Goal of this workflow: a lattice parameter c of 5.13 Å (within 0.01 Å) for Al2Ni2CuRu (P-4m2), reached by adjusting the pressure. Each run is a PBEsol calculation in GPAW 26.7.0. Calculations are possible at 0, 5, 10 and 20 GPa, and at no other settings.

Running at 10 GPa first, we obtain 5.16 Å. So far the value is too high, and pressure usually shortens the lattice parameters. That points to 20 GPa as the next setting, and it gives 5.12 Å.

The result falls within the tolerance, which completes the search. Interpolated between runs, the setting for exactly 5.13 Å comes to about 17.50 GPa.